Which share of Ga replaced by Al brings the film height of GaSe (single layer) to 4.908 Å, within 0.004 Å, was established by successive PBE calculations with GPAW 26.7.0. Only the settings 0, 16.7, 50, 83.3 and 100 % can be examined, as the runs are restricted to these values.

The search begins at 16.7 %, where the value is 4.848 Å.

This is too low, and a single run does not show in which direction to move, so a second calculation is made at 83.3 %. It gives 4.907 Å. This is close enough to the target of 4.908 Å, and the search ended after two runs.